This section searches 13 crystals of space group P-6m2 that contain carbon for one with a longitudinal speed of sound of 6.210 km/s, within 0.070 km/s, calculating one candidate at a time with PET-MAD-S 1.6 in UPET.

Known values of mean atomic mass for all candidates:

```
candidate,mean atomic mass (u)
Cr2CO,33.0
Ta2NbCN2,82.5
VWC2,64.7
TaMo2CN2,68.8
HfRuWC,118.9
ZrNbRuC,74.3
Ti4AlInC2,44.7
AlRuWC,81.0
HfNbCN,74.4
Nb6AlSiC4,55.0
TiTa2CN2,75.0
TaRuWC,119.5
Ti4AlSbC2,45.5
```

Among crystals of space group P-6m2 that contain carbon, a higher mean atomic mass has mostly gone with a lower longitudinal speed of sound in earlier results, and the search uses this as a guide.

The search begins with HfNbCN, which gives 5.962 km/s.

For TaMo2CN2, chosen for its lower mean atomic mass of 68.8 u after a result that was too low, the calculation gives 6.774 km/s.

Linear estimate from the last two results: a mean atomic mass of about 72.7 u. Nearest among those left is ZrNbRuC with 74.3 u. Its result is 6.040 km/s.

Search outcome: the results so far and the rule guiding the search indicate that the wanted crystal should have a mean atomic mass between 68.8 u and 74.3 u. None of the untried candidates falls in that range. The closest value found was that of ZrNbRuC, at 6.040 km/s, after three runs.